# Which of the crystals of space group Imm2 reaches the wanted minimum direct gap

Which of 12 crystals of space group Imm2 has a minimum direct gap of 1.92 eV, within 0.06 eV? The minimum direct gap is calculated with optB88-vdW in SIESTA, one candidate at a time. Earlier calculations give the volume per atom for each candidate, as listed below.

```
candidate,volume per atom (Å³)
SiGe,22.45
Al3B5N8,10.47
Ta2Sn2Pb4O13,14.88
Si3Ge3N8,9.53
Hf3Ge3N8,12.41
Sn2Pb4P2O13,13.08
Sn2Pb4Bi2O13,16.06
Sc3AlN4,12.73
AlB3N4,10.21
Sn2Pb4Sb2O13,15.11
Mg2Zn3O5,12.24
Mg2Cd3O5,14.86
```

Among crystals of space group Imm2, a larger volume per atom mostly goes with a smaller minimum direct gap, according to earlier results. The search uses this as a guide. The search starts with Sn2Pb4P2O13, which gives 1.17 eV. The result is below the target. A crystal with a smaller volume per atom is next, Si3Ge3N8 at 9.53 Å³, and it gives 1.91 eV. That settles it: this is the crystal that was looked for.